I looked for the pressure at which V3Si (Pm-3n) has a change in volume per atom of −1.307 %, allowing 0.200 % either way, using r2SCAN in the unnamed plane-wave code. Only the settings 3, 6, 9 and 12 GPa can be run, and no values in between.

The starting point was 12 GPa, where the result was −5.153 %. 6 GPa was tried next, because the first run, made at the end of the range of settings, gave a value that was too low and left candidates on one side only. It gave −2.742 %. On a straight line through the two latest runs, the target falls at about 2.4 GPa. The run at 3 GPa, the closest available, gave −1.419 %. With this result the target is met within the tolerance, after three runs.